Search over biaxial strain in the (100) plane for Sc2Se3 (Pnma). Target minimum direct gap: 0.23 eV within 0.01 eV. Each run is a revTPSS calculation in VASP 6.6.1. The crystal structures were relaxed beforehand with r2SCAN. Calculations can be done for -2, -1, 0, +1 and +2 % and for no other settings.

The search starts at 0 %, which gives 0.31 eV.

This is too high. One run does not show which way to go, so a second run is made at -2 %. It gives 0.23 eV. This lies within the tolerance. The search ends.